Which strain along [010] under uniaxial stress puts the minimum direct gap of HfTiO4 (Pmn2_1) where I want it

I want to find the strain along [010] under uniaxial stress at which the minimum direct gap of HfTiO4 (Pmn2_1) reaches 3.884 eV, within 0.020 eV, using RPBE calculations in SIESTA 5.4.2. Before these runs, the structures were relaxed with PBEsol. My runs have to be done at one of -3, -1.5, 0, +1.5 and +3 %.

The first run, at +3 %, gives 3.544 eV. My starting point was already at the end of the range, and the result there was too low. That leaves only one direction to go, so the next run was +1.5 %, which gave 3.551 eV. Still short of the target after a step the right way. I tried 0 %, further on: 3.556 eV. The last step went the right way but not far enough, so I went further, to −1.5 %. It gives 3.561 eV. Right direction, not far enough. Next is −3 %, further on, which gives 3.882 eV. Close enough to 3.884 eV. Search done.